The gap between filled and empty levels of AlAs (zinc blende) is to be brought to 1.34 eV, within 0.04 eV, by choice of the share of As replaced by Bi. Runs at several settings are calculated with HSE06 in the unnamed plane-wave code. Runs may be carried out at 0, 3.7, 6.25 and 12.5 %, and at no other settings.

The search is started at 3.7 %, where 1.93 eV results. The result is too high, and the direction cannot be told from a single run. At 12.5 %, 1.33 eV is then found. The target of 1.34 eV is reached within the tolerance. No further settings were tried. By interpolation between runs, the exact value of 1.34 eV corresponds to about 12.35 %.